Search over 13 crystals with the Heusler structure that contain silver for a minimum optical phonon frequency of 93.85 cm⁻¹ within 3.00 cm⁻¹. Method: PBEsol in VASP, one candidate per run. Known volumes per atom of the candidates, from earlier calculations:

\begin{tabular}{lr}
\hline
candidate & volume per atom (Å³) \\
\hline
AlCu2Ag & 13.494 \\
Ni2AgSn & 14.098 \\
ScAlAg2 & 17.253 \\
NbAgRu2 & 15.074 \\
LiAg2Sn & 17.547 \\
LiAlAg2 & 15.168 \\
MgInAg2 & 18.276 \\
TiNi2Ag & 13.030 \\
LiInAg2 & 17.211 \\
YCdAg2 & 20.208 \\
ScGaAg2 & 17.120 \\
ScInAg2 & 18.620 \\
Cd2AgAu & 18.202 \\
\hline
\end{tabular}

The choice is guided by earlier results for crystals with the Heusler structure that contain silver: a larger volume per atom mostly means a lower minimum optical phonon frequency.

The first run, for LiAlAg2, gives 106.05 cm⁻¹. The result is too high. ScGaAg2, with the larger volume per atom of 17.120 Å³, follows and gives 102.83 cm⁻¹. To come down, the search turns to a larger volume per atom: LiAg2Sn (volume per atom 17.547 Å³) yields 88.53 cm⁻¹. Too low, hence LiInAg2, with volume per atom 17.211 Å³, which is smaller. It gives 92.54 cm⁻¹. This crystal is therefore the answer, found after four runs.